Calculations with PBE in VASP 6.6.1, carried out for one candidate at a time, are used to find which of 12 films that contain antimony has an ionisation energy of 5.074 eV within 0.030 eV. Each candidate's mean nearest-neighbour distance has been determined in earlier calculations. The values are as follows.

| candidate | crystal structure | film | mean nearest-neighbour distance (Å) |
|---|---|---|---|
| AlGaSbP(11-20) | P3m1 | 8.3 Å | 2.436 |
| CdSb4(010) | P2_1/c | 12.1 Å | 2.866 |
| In3SbP2(110) | – | 13 Å, Sb at the surface | 2.591 |
| Al3Ga2InSb6(100) | C2 | 6.7 Å | 2.703 |
| Al4InSb5(100) | Imm2 | 8.9 Å | 2.702 |
| CuSbS2(010) | Pnma | 7.7 Å | 2.305 |
| Al3SbAsP(010) | Imm2 | 8.2 Å | 2.454 |
| NaSb(001) | P2_1/c | 11.2 Å | 3.057 |
| HfZnSb2(11-20) | R3m | 4.5 Å | 2.714 |
| In2SbAs(100) | Pmn2_1 | 9.1 Å | 2.716 |
| Al2Ga2BiSb2P(11-20) | – | 9 Å, P at the surface | 2.553 |
| TlSbTe2(11-20) | R-3m | 9.0 Å | 2.981 |

Earlier calculations on films that contain antimony indicate that mean nearest-neighbour distance and ionisation energy mostly move in opposite directions: a larger mean nearest-neighbour distance usually accompanies a lower ionisation energy. The candidates are chosen accordingly. For the first candidate, NaSb(001), the calculation gives 3.495 eV. The value lies below the target. The search therefore moves to CuSbS2(010), with a smaller mean nearest-neighbour distance of 2.305 Å, and obtains 5.070 eV. CuSbS2(010) meets the target with 5.070 eV, after two runs.